Searching crystals that contain lutetium for a desired elastic constant C12

Among 14 crystals that contain lutetium, we look for one with an elastic constant C12 of 40 GPa, within 4 GPa, calculating the elastic constant C12 with PBE in VASP 6.6.1 for one candidate at a time.

Each candidate's formation energy is already available from earlier calculations, and we list these values here.

\begin{tabular}{lr}
\hline
candidate & formation energy (eV/atom) \\
\hline
LuSc2AlO6 (R3) & -3.34 \\
LuNbSi2O8 (I-4m2) & -2.89 \\
KLuS2 (R-3m) & -1.84 \\
CaLu2S4 (spinel) & -2.06 \\
LuN (rock salt) & -1.89 \\
LuY2Ni3Sb3 (P3m1) & -0.90 \\
Lu2ZnS4 (spinel) & -1.68 \\
NaLuO2 (I4\_1/amd) & -2.88 \\
LuMgZn2 (Heusler) & -0.31 \\
LuYO3 (R3c) & -3.62 \\
LuTl3 (Cu3Au type) & -0.11 \\
LuSe (rock salt) & -1.58 \\
LuZnAlPd (F-43m) & -0.62 \\
LuH2Cl (P6/mmm) & -1.06 \\
\hline
\end{tabular}

Earlier results for crystals that contain lutetium show that those with a higher formation energy mostly have a lower elastic constant C12, and we use this to guide the choice among them.

The first candidate is LuMgZn2, with an elastic constant C12 of 47 GPa. Since the value is too high, the next candidate should have a higher formation energy. We chose LuTl3, with -0.11 eV/atom, and found 39 GPa. The result falls within the tolerance, so this is the crystal the search was after.